At what biaxial strain in the (001) plane does In2AsP (Cm) have a volume per atom of 27.751 Å³, within 0.040 Å³? GFN1-xTB runs in tblite 0.8.0 are used to find out. At -0.8, 0, +0.8 and +1.6 % a run is possible, and at no other setting.

The first run, at 0 %, gives 27.256 Å³.
Because stretching a crystal usually gives it more volume, a value that is too low calls for a move toward +0.8 %. There the result is 27.491 Å³.
From the last two runs, a linear estimate gives roughly +1.69 %. +1.6 % is the nearest setting on offer, and it yields 27.728 Å³.
This lies within the tolerance. Done in three runs.